The aim is to find the biaxial strain in the (100) plane at which the minimum direct gap of Al2GaN3 (C222) reaches 3.06 eV within 0.02 eV. Each run uses PBEsol in VASP. Only the settings 0, +1, +2 and +3 % are available for calculation.

At 0 %, the first run yields 3.20 eV. A value that is too high at the end of the range leaves only one direction open. This was the case for the first run. The next run used +2 %. The calculation gave 2.95 eV.

The last two runs, joined by a straight line, point to about +1.1 %. The closest available setting, +1 %, gives 3.07 eV. The deviation from 3.06 eV is within the tolerance. In total, the search took three runs.